The task is set for SiC (P6_3mc). At which share of C replaced by As does its lattice parameter a come to 3.1212 Å, within 0.0040 Å? Calculations with r2SCAN in the unnamed plane-wave code are used to answer this. The runs are limited to 0, 2.78, 6.25 and 25 %.

A first run at 0 % gives 3.0776 Å. Too low a value was returned by the first run. That run had been made at an extreme setting. For this reason the remaining candidates all lie on one side, and 6.25 % is taken next. The result is 3.1233 Å. The target of 3.1212 Å is therefore reached within the tolerance. The search stops here.